Among 12 crystals of space group Cm, we seek one with a Young's modulus of 44.64 GPa (within 10.00 GPa). Candidates are calculated singly, with MACE-MPA-0 in MACE, until one meets this.

The following table shows the volume per atom of the candidates, as found in earlier calculations.

| candidate | volume per atom (Å³) |
|---|---|
| MnHg5Te4Se2 | 34.038 |
| Sc2TiSnO7 | 14.149 |
| MoSi3C4 | 11.050 |
| TaW2Si4Ge2 | 14.319 |
| Zr2SnPb3O9 | 14.997 |
| HfTiSi8C10 | 11.303 |
| Bi3SbPClO4 | 20.084 |
| NbMo2Si5Ge | 14.119 |
| CaZnCd2O4 | 15.939 |
| La3Al2Ga2Cl | 24.790 |
| Si3Ge9Sn4 | 25.504 |
| Al4Ni3 | 13.059 |

For crystals of space group Cm, previous results indicate that the Young's modulus is mostly lower where the volume per atom is larger. The search makes use of this when choosing the next crystal. We start with Sc2TiSnO7. Its Young's modulus is 120.53 GPa. As the result lies above the target, the next choice is Bi3SbPClO4, with a larger volume per atom of 20.084 Å³. It gives 41.65 GPa. So Bi3SbPClO4 is the crystal sought, with a value of 41.65 GPa against 44.64 GPa, found after two runs in all.